Here the question is at what strain along [1-100] under uniaxial stress the transverse strain of InP (wurtzite) comes to 0.307 % within 0.040 %, and it is answered by PBEsol calculations run in VASP. At -1.6, -0.8, +0.8 and +1.6 %, and at no other setting, runs could be performed.

A value of 0.222 % is obtained in the first run, at -0.8 %.

So far the result is too low, and a crystal that is stretched in one direction usually shrinks across it. The search therefore moves to -1.6 %, where the value is 0.446 %.

The settings -1.6 % and -0.8 % are neighbours among those available, and the target of 0.307 % lies between their results. Neither result is within the tolerance, however. The closer of the two is -0.8 %, with 0.222 %, and a straight line between the two results reaches 0.307 % at about -1.10 %.